This workflow looks for the pressure that brings the lattice parameter c of Be (hcp) to 3.5540 Å, with a tolerance of 0.0040 Å. The calculations use r2SCAN in the unnamed plane-wave code. Only the settings 0, 2.5, 5 and 10 GPa can be computed.

The first run, at 0 GPa, gives 3.5749 Å. The current result is too high. Since pressure usually shortens the lattice parameters, the next setting is chosen on the side that corrects this, which is 5 GPa. It gives 3.5337 Å. A linear estimate from the last two results places the target near 2.5 GPa. The next run is therefore at 2.5 GPa, the closest setting available, and it gives 3.5538 Å. This result is within the tolerance, so the search ends here.